Searching crystals of space group P-6m2 for a target basal-plane phonon-limited resistivity at 300 K

We have 11 crystals of space group P-6m2 and want one whose basal-plane phonon-limited resistivity at 300 K is 7.47 μΩ cm, give or take 1.00 μΩ cm. We calculate the basal-plane phonon-limited resistivity at 300 K for one candidate after another with r2SCAN in the unnamed plane-wave code.

Earlier calculations already give the Drude plasma energy of each candidate, so we list them here.

| candidate | Drude plasma energy (eV) |
|---|---|
| TaW2C3 | 4.056 |
| CuRu5 | 6.742 |
| Sr2NiCuSb2 | 3.153 |
| NbWC2 | 4.489 |
| Mo2SiP | 4.439 |
| HfTaN2 | 4.472 |
| NiRu5 | 7.180 |
| LaAlGa | 3.784 |
| RhRu3 | 7.547 |
| ZrTaN2 | 4.414 |
| TiTaN2 | 4.344 |

Among crystals of space group P-6m2, a higher Drude plasma energy mostly goes with a lower basal-plane phonon-limited resistivity at 300 K, judging by earlier results. That guides our choice here. Our first calculation, for LaAlGa, gives a basal-plane phonon-limited resistivity at 300 K of 36.16 μΩ cm. That is too high, so we pick a crystal with a higher Drude plasma energy: CuRu5, at 6.742 eV, which gives 10.23 μΩ cm. The linear estimate from our last two results points to a Drude plasma energy of about 7.057 eV. We take NiRu5, nearest at 7.180 eV, and get 10.14 μΩ cm. Since we're above the target, we try RhRu3, with its higher Drude plasma energy of 7.547 eV. It gives 7.94 μΩ cm. That matches what we want, so this crystal is our answer.